Using HSE06 in VASP 6.6.1, we search for the biaxial strain in the (001) plane at which the band gap of Al7GaAs8 (P-4m2) equals 1.927 eV within 0.020 eV. The structures used here come from an earlier relaxation with r2SCAN. In this exercise, calculations are limited to 0, +1, +2 and +3 %.

We start at 0 % and get 2.108 eV. With +2 %, the next run gives 1.887 eV. This is the only direction left, because the first run used the last setting at one end of the range and its value was too high. One of the runs at 0 % and +2 % is above the target and the other below, so we go to +1 % in between. The result is 1.994 eV. Between +1 % and +2 % there is no other setting to try, and the target of 1.927 eV falls between their results. Neither result is within the tolerance. We report +2 % as the closest, with 1.887 eV, and note that a straight line between the two results crosses 1.927 eV at about +1.6 %.

To keep track, every run mentioned above is listed here in the order in which it was made.

```
strain (%)  band gap (eV)
0                   2.108
2                   1.887
1                   1.994
```